Using VASP with PBEsol, we search for the biaxial strain in the (001) plane giving GaIn3P4 (Amm2) a minimum direct gap of 0.544 eV, within 0.003 eV. Only the settings -1.5, -0.75, 0, +0.75 and +1.5 % are available for runs.

The first run, at +1.5 %, gives 0.455 eV. Since the opening run used a limiting setting and its value was too low, only one side is left to try. Running 0 % next gives 0.543 eV. The target of 0.544 eV is thus met within the tolerance after two runs.